At which biaxial strain in the (0001) plane does the strain normal to the plane of CrMoCN (P3m1) reach −0.71 %, within 0.09 %? This is determined here through PBEsol calculations in VASP 6.6.1. Results can be obtained at -2, -1, +1 and +2 %. Intermediate or additional settings are not available.

The search begins at +1 %, which gives −0.46 %. At this stage the result is too high. It is known that a crystal that is stretched in a plane usually gets thinner across it. The search therefore moves to +2 %, where the value is −0.91 %. The results for the adjacent settings +1 % and +2 % enclose the target of −0.71 %, yet both lie outside the tolerance. The search thus ends without a match. The better of the two is +2 %, at −0.91 %. Linear interpolation between the results indicates a crossing at about +1.6 %.